Target: a net spin moment per atom of 0.373 μB for Co3Rh (P-6m2), within 0.060 μB. Parameter: share of Co replaced by Ru. Method: PBE in FLEUR. The calculations were performed on structures previously relaxed with PBEsol. Only the settings 0, 22.2, 55.6 and 77.8 % can be run.

A first calculation at 0 % yields 1.385 μB.
The first run used a setting at one end of the range, and its result was too high. Only settings on one side of it remain, so 22.2 % is run next. It gives 0.763 μB.
Direction correct, step insufficient. The next run at 55.6 % gives 0.337 μB.
This meets the target of 0.373 μB within the tolerance, and the search stops here.
Interpolated between the calculated settings, the point at which the value equals 0.373 μB lies at about 52.8 %.

The runs described above are listed below in the order in which they were performed.

```
share replaced (%)  net moment per atom (μB)
0                                      1.385
22.2                                   0.763
55.6                                   0.337
```